### Biaxial strain in the (010) plane as a means of fixing the volume per atom of Mg3B2O6 (Pnnm)

Target: a volume per atom of 9.15 Å³ ± 0.02 Å³ for Mg3B2O6 (Pnnm). Parameter varied: biaxial strain in the (010) plane. Method: PET-MAD-S 1.6, UPET. Calculations can be carried out at the following settings only: -1.5, -0.75, 0, +0.75 and +1.5 %.

An initial run at +1.5 % returns 9.47 Å³. At this stage the result is too high, and stretching a crystal usually gives it more volume. Setting 0 % is therefore run next. It gives 9.27 Å³. Drawing a straight line through the two latest results puts the target near -0.90 %, so the next run is at -0.75 %. It gives 9.16 Å³. This is within the tolerance, and the search ends.